# Selecting from crystals of space group C2/m that contain oxygen on the basis of shear modulus

Using MACE 0.3.16 at the MACE-MPA-0 level, we calculate the shear modulus of 17 crystals of space group C2/m that contain oxygen one at a time until a value of 16.5 GPa, within 4.0 GPa, is found. The formation energy of each candidate, known from earlier calculations, is listed below.

```
candidate      formation energy (eV/atom)
GdAlO3                            -3.3658
In4PIO4                           -1.0814
Zr2TiNbO8                         -3.1606
LiCu7O4                           -0.6677
YCu3Au2O6                         -0.9662
LaLuSc2Al4O12                     -3.3559
Sr2HfPbO6                         -2.7098
Sr2RuSnO6                         -2.1053
ZnAl4CdO8                         -2.5079
ZrHfNb2O8                         -3.0435
MgZn2Cd2O5                        -1.5441
Cs2CuAuO2                         -1.0022
InAg7O4                           -0.2332
LaMg2NbO6                         -2.8941
Zr2TiSiO8                         -3.1254
HfSiSn2O8                         -2.4451
Ba2TaBiO6                         -2.6954
```

Previous results for crystals of space group C2/m that contain oxygen reveal an inverse correlation: those with a higher formation energy mostly exhibit a lower shear modulus. This informs the order of evaluation.

For the first candidate, LiCu7O4, the calculated shear modulus is 11.8 GPa. Since the result lies below the target, the next candidate should have a lower formation energy. The choice is YCu3Au2O6 (-0.9662 eV/atom), giving 15.3 GPa. This crystal therefore meets the criterion of 16.5 GPa, and the search concludes after two runs.